Screening crystals that contain cadmium for a given formation energy

Using r2SCAN in VASP 6.6.1, we calculate the formation energy of 12 crystals that contain cadmium one by one until a value of −0.44 eV/atom, within 0.06 eV/atom, is found.

For each candidate, the mean nearest-neighbour distance from earlier calculations is given below.

```
candidate          mean nearest-neighbour distance (Å)
Zn2Cd2SnTe5 (Cm)                                  2.74
Be4CdAu3 (R3)                                     2.45
Cd5HgSe3S3 (P3m1)                                 2.58
CdPb3Te4 (C2/m)                                   3.15
Cd4HgO5 (I4/m)                                    2.34
MgZn2CdS4 (I-42m)                                 2.38
Cd5Hg3SeS7 (P3m1)                                 2.56
Sc2CdSnO6 (P-6m2)                                 2.05
MgSc4CdS8 (F-43m)                                 2.52
CdSnSe2 (R-3m)                                    2.90
Zn2Cd3HgSe6 (Cm)                                  2.54
BeCd2SeS2 (Imm2)                                  2.28
```

The choice of candidates follows a trend from earlier results for crystals that contain cadmium: a larger mean nearest-neighbour distance mostly comes with a higher formation energy.

1. The calculation begins with Zn2Cd3HgSe6 and yields −0.68 eV/atom.
2. Being below the target, the result calls for a larger mean nearest-neighbour distance. The next candidate, Cd5HgSe3S3 at 2.58 Å, gives −0.67 eV/atom.
3. The value is too low. We therefore turn to Zn2Cd2SnTe5, whose mean nearest-neighbour distance is larger at 2.74 Å, and obtain −0.41 eV/atom.

This crystal meets the target, and no further candidates are examined.